The aim is to find which of 10 crystals of the ReO3 type has a longitudinal speed of sound of 5.874 km/s, within 0.200 km/s. The longitudinal speed of sound is calculated with PBEsol in VASP 6.6.1, one candidate at a time.

Each candidate's volume per atom, as obtained in earlier calculations, is given in the table.

```json
[
  {"candidate": "AlF3", "volume per atom (Å³)": 11.74},
  {"candidate": "MoO3", "volume per atom (Å³)": 13.61},
  {"candidate": "InF3", "volume per atom (Å³)": 17.81},
  {"candidate": "ScF3", "volume per atom (Å³)": 16.32},
  {"candidate": "WO3", "volume per atom (Å³)": 13.81},
  {"candidate": "TcO3", "volume per atom (Å³)": 12.87},
  {"candidate": "WS3", "volume per atom (Å³)": 24.94},
  {"candidate": "Au3N", "volume per atom (Å³)": 19.05},
  {"candidate": "WSe3", "volume per atom (Å³)": 29.21},
  {"candidate": "ReO3", "volume per atom (Å³)": 13.37}
]
```

In crystals of the ReO3 type, earlier results link a larger volume per atom mostly to a lower longitudinal speed of sound. This trend guides which candidate comes next.

The search begins with Au3N, at 3.393 km/s.

The value is below the target. A candidate with a smaller volume per atom, AlF3 at 11.74 Å³, gives 8.964 km/s.

By a straight line through the two latest results, the target lies near a volume per atom of 15.79 Å³. ScF3, at 16.32 Å³, is nearest and gives 7.714 km/s.

To lower the result, InF3 is chosen for its larger volume per atom of 17.81 Å³. It gives 5.923 km/s.

This is within tolerance of the target, 5.874 km/s, so this crystal is the one sought. The search took four runs.